The aim here is to find the pressure at which Al2InP3 (P3m1) attains a density of 3.37 g/cm³, to within 0.01 g/cm³. The answer comes from calculations with GFN1-xTB, run in tblite. Within this study, a crystal can be computed at 0, 2, 4, 6 and 8 GPa only.

Starting at 0 GPa gives a value of 3.14 g/cm³. It is well established that pressure raises the density. As the current result was too low, the setting 4 GPa was the sensible next choice, and it returned 3.30 g/cm³. A straight line through the last two runs reaches the target at about 5.8 GPa. The nearest available setting is 6 GPa, which gives 3.37 g/cm³. That is close enough to the target of 3.37 g/cm³, so the search stops after three runs.